The task is to find, among 12 crystals that contain cobalt, a crystal whose density is 6.439 g/cm³ within 0.200 g/cm³. The calculations use LDA in Quantum ESPRESSO. They are done one candidate at a time. For each candidate, the mean atomic mass is already known:

```
candidate              mean atomic mass (u)
CoGe2 (Cmmm)                           68.1
TaAlCo2 (P4/mmm)                       81.4
Al7CoCu4Ir4 (Cmm2)                     79.4
Co2RuSi6 (P-3m1)                       43.0
AlCo2Ge2 (P-3m1)                       58.0
ScHfCo4Si4 (Cmmm)                      57.2
YCo2Si2 (I4/mmm)                       52.6
CoSiGe (half-Heusler)                  53.2
MnFeCo (P3m1)                          56.6
Co4Ru3 (C2/m)                          77.0
Al2CoRu (P2_1)                         53.5
ZrCo6Ge6 (P6/mmm)                      67.7
```

Earlier results on crystals that contain cobalt help here. Where the mean atomic mass is higher, the density is mostly higher. The next candidate is chosen on this basis.

We start with MnFeCo. The result is 9.647 g/cm³. Too high. The next choice is YCo2Si2, whose mean atomic mass is lower, at 52.6 u. Its result is 6.312 g/cm³. This is the crystal we were looking for. Its result matches the target, 6.439 g/cm³.